Question: at which strain along [010] under uniaxial stress does the volume per atom of SnSiO4 (P2) reach 15.38 Å³, within 0.01 Å³? Answered with PBE calculations in CP2K 2026.2. Calculations can be done at -0.75, 0, +0.75 and +1.5 % only.

First run at +0.75 %: 15.55 Å³. The last result is too high, and stretching a crystal usually gives it more volume. The next run therefore uses -0.75 % and gives 15.38 Å³. This is within the tolerance, so the search ends.